Which of 17 crystals that contain magnesium has a formation energy of -1.836 eV/atom, within 0.100 eV/atom? The formation energy is calculated for one candidate at a time, with r2SCAN in the unnamed plane-wave code. Earlier calculations report the volume per atom for all candidates. The values are collected in the following table.

| candidate | volume per atom (Å³) |
|---|---|
| LaMg2Ge2 (P-3m1) | 25.149 |
| MgZn2CdO4 (Amm2) | 13.412 |
| Mg2ZnSi2 (P2/c) | 18.979 |
| Mg3ZnSe2S2 (C2) | 23.568 |
| Mg2InN (R-3m) | 16.944 |
| Mg3ZnO4 (P4/mmm) | 9.408 |
| Mg3ZnO4 (Cmmm) | 9.400 |
| Mg2Cd2TeSe3 (P3m1) | 29.279 |
| MgZnAl2Ga2O8 (Imm2) | 9.883 |
| Mg7ZnSe8 (Cmmm) | 20.288 |
| Mg2GeSnP4 (I-4) | 23.523 |
| NaMgGaO3 (C2/c) | 11.596 |
| MgCdSeS (Pmm2) | 25.694 |
| NaMgF3 (cubic perovskite) | 11.749 |
| Mg2Si (antifluorite) | 21.215 |
| MgZn5Te6 (P-31m) | 24.194 |
| Mg2GeSnSe6 (R3) | 23.571 |

For crystals that contain magnesium, earlier results link the volume per atom and the formation energy. A larger volume per atom mostly means a higher formation energy. The choice of candidates follows this rule.

1. For Mg2GeSnP4, the first candidate, the calculated formation energy is -0.404 eV/atom.
2. This is too high, so the next candidate has a smaller volume per atom: MgZn2CdO4, with 13.412 Å³. It gives -1.773 eV/atom.

The value fits the target within the tolerance. The search ends after two runs.